## Finding the strain along [110] under uniaxial stress that gives BaTiO3 (cubic perovskite) a target minimum direct gap

We search for the strain along [110] under uniaxial stress that brings the minimum direct gap of BaTiO3 (cubic perovskite) to 3.02 eV within 0.01 eV, using HSE03 in the unnamed plane-wave code. The structures come from a prior relaxation with r2SCAN. Runs are available at -3.6, -2.4, -1.2 and 0 % and at no other setting.

The first run, at 0 %, gives 3.06 eV. The opening run at the edge of the range returns a value above the target. That leaves settings on one side only, and −1.2 % comes next, with a result of 2.99 eV. No available setting meets the tolerance. The neighbouring settings −1.2 % and 0 % bracket the target of 3.02 eV, yet both miss it. Of the two, −1.2 % comes closest at 2.99 eV. Linear interpolation places the target at about −0.7 %.